**Matching a target shear modulus within a set of crystals of space group P-6m2**

Among 8 crystals of space group P-6m2, we look for one with a shear modulus of 28.1 GPa, within 2.0 GPa, calculating the shear modulus with PET-OMat-S in UPET for one candidate at a time.

We start from the volume per atom values of the candidates, which earlier calculations have already provided.

<table>
<tr><th>candidate</th><th>volume per atom (Å³)</th></tr>
<tr><td>Y2Sc2Si3</td><td>25.491</td></tr>
<tr><td>Ti4AlCoN2</td><td>12.478</td></tr>
<tr><td>InNi4Ge</td><td>12.938</td></tr>
<tr><td>Fe2SiGe</td><td>13.670</td></tr>
<tr><td>Lu2NiSi3</td><td>17.480</td></tr>
<tr><td>ScGaIn2O6</td><td>12.627</td></tr>
<tr><td>LiY2ZnIn2</td><td>23.333</td></tr>
<tr><td>TaCrN2</td><td>9.713</td></tr>
</table>

Earlier work on crystals of space group P-6m2 shows that their volume per atom and shear modulus mostly move in opposite directions: a larger volume per atom tends to mean a lower shear modulus. This informs our choice.

1. For Y2Sc2Si3, the first candidate, we obtain 22.4 GPa.
2. This is too low, so we turn to a crystal with a smaller volume per atom: LiY2ZnIn2, whose volume per atom is 23.333 Å³. It gives 29.2 GPa.

With 29.2 GPa, LiY2ZnIn2 lies close enough to 28.1 GPa, and the search ends after two runs.